The task: find the biaxial strain in its plane at which WMoTe4 (single layer) has a band gap of 1.011 eV, to within 0.010 eV. We compute with WC in FLEUR MaX-R8.1. Before these calculations, PBE relaxes the crystal structures. Only -1.6, -0.8, 0, +0.8 and +1.6 % are available as settings for the runs.

We begin with 0 %. The result is 1.079 eV.

This exceeds the target, and one point cannot tell the direction. A second run at +0.8 % gives 1.013 eV. With this run the target 1.011 eV is met within the tolerance. The search is complete after two runs.